Finding the pressure at which GaInP2 (Cm) reaches a target lattice parameter c

At which pressure does the lattice parameter c of GaInP2 (Cm) reach 6.8864 Å, within 0.0030 Å? We answer this with PBEsol calculations in VASP 6.6.1. We can only run the calculation at 0, 0.5, 1, 1.5 and 2 GPa. No other settings are available.

We begin with 0 GPa and obtain 6.9024 Å.

From physics we know that pressure usually shortens the lattice parameters. The current value is too high, so we move to 1 GPa. The result is 6.8721 Å.

The linear estimate from the last two runs is about 0.53 GPa. The closest setting we can use is 0.5 GPa. There the result is 6.8872 Å.

This meets the target. The search is over after three runs.